## Screening crystals of two elements by Fermi velocity

The search covers 15 crystals of two elements, looking for a Fermi velocity of 4.97 ×10⁵ m/s give or take 0.20 ×10⁵ m/s. Each candidate is calculated in turn, with WC+SOC in FLEUR MaX-R8.1. The structures used here were relaxed in advance at the PBEsol level. The candidates, with their known mean atomic mass:

| candidate | mean atomic mass (u) |
|---|---|
| CuRh (P-3m1) | 83.23 |
| LaHg (CsCl type) | 169.75 |
| WGe (WC type) | 128.24 |
| TaSi2 (I4/mmm) | 79.04 |
| RhRu (P-3m1) | 101.99 |
| NiSi (Pmmn) | 43.39 |
| In2Au (antifluorite) | 142.20 |
| ScB2 (P6/mmm) | 22.19 |
| WSi (WC type) | 105.96 |
| YHg (CsCl type) | 144.75 |
| PtRh (P-3m1) | 149.00 |
| NbB2 (P6/mmm) | 38.18 |
| PdTe2 (CdI2 type) | 120.54 |
| NbSi2 (I4/mmm) | 49.69 |
| WC (WC type) | 97.93 |

Among crystals of two elements, a higher mean atomic mass has mostly gone with a lower Fermi velocity in earlier results. The search uses this as a guide, within crystals of two elements. PtRh is calculated first and gives 3.14 ×10⁵ m/s. Too low. The next candidate should have a lower mean atomic mass, so WSi (105.96 u) is tried. It gives 4.59 ×10⁵ m/s. Linear estimate from the last two results: a mean atomic mass of about 94.68 u. The closest remaining candidate is WC, at 97.93 u. It gives 4.94 ×10⁵ m/s. This crystal is the one sought. The search is complete after three runs.